Density of Ti2Al12WMo (I4/mmm) as a function of pressure

At which pressure does the density of Ti2Al12WMo (I4/mmm) reach 5.12 g/cm³, within 0.02 g/cm³? PET-MAD-S 1.6 calculations in UPET 0.3.1 are used to find out. Runs are restricted to 0, 3, 6 and 9 GPa, with no intermediate settings possible.

At 3 GPa, the first calculation yields 4.93 g/cm³. Because pressure raises the density, a value that is too low points to 6 GPa as the next setting. That run gives 5.03 g/cm³. A linear estimate from the last two points gives about 8.7 GPa. The closest setting available, 9 GPa, gives 5.13 g/cm³. This meets the target within the tolerance, which ends the search.